Target: a volume per atom of 12.151 Å³ for Ga2Cd3GeO8 (Cm), with a tolerance of 0.080 Å³. The setting to vary is the share of Cd replaced by Zn, and the calculations use SevenNet-0 in SevenNet. We can only run the calculations at 0, 33.3, 66.7 and 100 %.

We start at 0 % and get 12.716 Å³. The value from the first run, made at the extreme setting, is too high. With only one direction left, we take 66.7 % next. The result is 11.683 Å³. Following a straight line through the two latest results, the target should lie near 36 %. The run at 33.3 %, the nearest setting, gives 12.188 Å³. That result is close enough to the target of 12.151 Å³, and we stop after three runs.